Which of 8 sheets that contain hydrogen has an ionisation energy of 6.1 eV, within 0.1 eV? We answer this by calculating candidates one by one with HSE06@PBE in GPAW 26.7.0. These calculations start from structures previously relaxed with PBEsol. Earlier calculations give the band gap for every candidate, as listed in the following table.

```
candidate   band gap (eV)
Mg2H2O3             4.229
AlHO2               5.918
Na2SnH6S6           3.830
AlHS2               2.897
Na2SnH6Se6          2.872
CdH2O2              3.864
Na2SnH6O6           5.700
AlHSO               4.593
```

The choice is guided by a trend seen in earlier results for sheets that contain hydrogen: a larger band gap mostly comes with a higher ionisation energy.

We begin with Na2SnH6S6, which gives 6.5 eV. This is too high, so we turn to a crystal with a smaller band gap: AlHS2, with 2.897 eV. It gives 6.0 eV. This is the crystal that was sought, so the search ends here.